Which of the crystals that contain phosphorus has the wanted density

Among 12 crystals that contain phosphorus, I looked for one with a density of 4.7 g/cm³, give or take 0.2 g/cm³. Each candidate was calculated separately with PET-OMAD-S in UPET 0.3.1. Known mean atomic mass for all candidates:

| candidate | structure | mean atomic mass (u) |
|---|---|---|
| Cd3Pd3P2 | Pm | 89.8 |
| Al6AsP5 | C222 | 32.6 |
| GaIn2SbP2 | Imm2 | 80.5 |
| Al3In2P5 | R3m | 46.5 |
| Mg2PbPBr3 | P4/mmm | 75.2 |
| In6SbAs4P | R3 | 95.1 |
| Al2Ga4AsP2N3 | C2 | 42.6 |
| Cd2Sn2AsP3 | Cm | 78.8 |
| Al4GaInAs4P2 | Pmm2 | 54.5 |
| Ga2SbP | P-4m2 | 73.0 |
| GaIn5As3P3 | Cm | 80.1 |
| Ta2AsP | P-6m2 | 116.9 |

Earlier results for crystals that contain phosphorus show that a higher mean atomic mass mostly goes with a higher density, so that's a useful guide for picking the next candidate.

First up: GaIn2SbP2, with a density of 5.1 g/cm³. That's above the target. Next is Mg2PbPBr3, whose mean atomic mass is lower at 75.2 u, and it gives 4.8 g/cm³. It's within the tolerance, so this is the one. Total: two runs.